Calculations with revPBE in SIESTA 5.4.2 were used to find the pressure at which ScTaNb2Mn2 (Imm2) attains a lattice parameter a of 5.14 Å, within 0.01 Å. Only the values 0, 5, 10 and 15 GPa can be sampled in the calculations.

The search was begun at 15 GPa, where 5.06 Å was obtained.

Because pressure usually shortens the lattice parameters, a value that is too low indicates on which side the next setting should lie. Accordingly, 10 GPa was tried, with a result of 5.10 Å.

By a linear estimate, the target is reached at about 5.0 GPa. The run at the nearest setting, 5 GPa, yielded 5.14 Å.

With this, the target was reached to within the tolerance after three runs in total.